# Searching films with (110) faces for a given electron affinity

This page records a search among 13 films with (110) faces for an electron affinity of 2.56 eV (tolerance 0.09 eV). Each candidate was calculated individually with PBE as implemented in VASP 6.6.1. Structural relaxation was carried out beforehand with PBEsol, and the resulting structures were used without further change. Values of the band gap from earlier calculations are available for all candidates and are shown in the table.

```
candidate      crystal structure                     film  band gap (eV)
CsBr(110)              CsCl type                   15.0 Å          3.999
SiGe(110)            zinc blende         21.5 Å, H-capped          0.761
Mg3Zn2O5(110)             I4/mmm                    8.5 Å          2.179
GaP(110)             zinc blende                    5.8 Å          0.368
SiTe2(110)                 I-42d                   11.1 Å          0.973
ScAlGaN3(110)               I4mm                    4.3 Å          1.270
Mg5Zn2O7(110)                  –  10 Å, Zn at the surface          1.252
Sc4InN5(110)                C2/m                   12.1 Å          0.912
ZnTe(110)            zinc blende                    8.6 Å          1.902
SnSeS(110)                  Imma                    5.3 Å          1.021
CdGeP2(110)                I-42d                    6.1 Å          0.613
Ba3Ca2S5(110)                  –  11 Å, Ca at the surface          1.417
Sc3In2N5(110)               C2/m                    9.1 Å          0.738
```

Among films with (110) faces, a larger band gap has in earlier results mostly gone together with a smaller electron affinity, and the search makes use of this.

Starting with SiGe(110), the result is 3.66 eV.

As the result exceeds the target, the search moves to a larger band gap. The next candidate, ZnTe(110) (1.902 eV), yields 3.24 eV.

The last two results define a straight line. It reaches the target at a band gap of about 3.749 eV. Among those left, CsBr(110) is closest, at 3.999 eV, and gives 1.19 eV.

Linear estimate from the last two points: target at a band gap of about 2.598 eV. Closest remaining candidate: Mg3Zn2O5(110), at 2.179 eV. Result: 2.69 eV.

No untried candidate has a band gap in the range from 2.179 eV to 3.999 eV, which is where the results so far and the guiding rule place the wanted crystal. The search therefore stops here. The nearest value obtained was 2.69 eV, for Mg3Zn2O5(110).